Among 9 crystals that contain niobium, a crystal with a density of 5.84 g/cm³, within 0.20 g/cm³, is sought. Candidates are calculated one after another with PBEsol, using VASP 6.6.1. For all candidates, the mean atomic mass is available beforehand, as listed below.

| candidate | structure | mean atomic mass (u) |
|---|---|---|
| Nb3AsP2 | Cm | 69 |
| Ta3Nb2Si5 | Immm | 87 |
| ZrNb5CN5 | P4mm | 53 |
| ZrNbCl6 | Fm-3m | 50 |
| Nb2PbS | Imm2 | 106 |
| MgNb2O6 | Pbcn | 34 |
| ZrHf2NbO8 | P-42m | 56 |
| Ta3Nb3Ga4 | Amm2 | 110 |
| Ba3Nb2SnO9 | P6_3/mmc | 57 |

For crystals that contain niobium, the density is mostly higher where the mean atomic mass is higher, according to earlier results. This relation informs the selection.

For Nb2PbS, the first candidate, the result is 9.31 g/cm³. To bring the result down, a candidate with a lower mean atomic mass is needed. The next calculation is for Nb3AsP2, with a mean atomic mass of 69 u, and gives 7.16 g/cm³. A straight line through the last two results puts the target at a mean atomic mass of about 46 u. Of the remaining candidates, ZrNbCl6 comes closest (50 u), and it gives 2.83 g/cm³. Joining the last two results by a straight line places the target near a mean atomic mass of 63 u. Among the candidates left, Ba3Nb2SnO9 (57 u) is the closest, and its calculation yields 5.96 g/cm³. With this result inside the tolerance, the search identifies this crystal as the one sought.